The task is to find the biaxial strain in the (100) plane at which CaCdF4 (P4/mmm) has a volume per atom of 14.127 Å³, within 0.020 Å³. Calculations with PBE in VASP 6.6.1 provide the answer. You can run the calculation only at -1.6, -0.8, 0, +0.8 and +1.6 %.

At 0 %, the first calculation yields 13.909 Å³. So far the result is too low. We know that stretching a crystal usually gives it more volume. This tells us which side to search, and the next run uses +1.6 %, which gives 14.130 Å³.

This lies within the tolerance, so the search stops. If you interpolate between the runs, you get about +1.578 % for exactly 14.127 Å³.